# Tuning the lattice parameter c of TiO (P-62m) by means of the share of Ti replaced by Zr

The aim here is to find the share of Ti replaced by Zr at which TiO (P-62m) has a lattice parameter c of 2.883 Å, within 0.020 Å, using PBEsol calculations in the unnamed plane-wave code. The workflow supports runs at the following settings only: 0, 16.7, 50, 83.3 and 100 %.

We start at 83.3 %, which gives 3.108 Å. Too high. A single run cannot indicate the direction of change, so we try 100 % next, which gives 3.162 Å. Drawing a straight line through the two most recent points suggests about 14 %. The closest setting that can be used is 16.7 %, yielding 2.875 Å. With this value inside the tolerance, the workflow finishes.

The following table records each of the runs in turn, from first to last.

| share replaced (%) | c (Å) |
|---|---|
| 83.3 | 3.108 |
| 100 | 3.162 |
| 16.7 | 2.875 |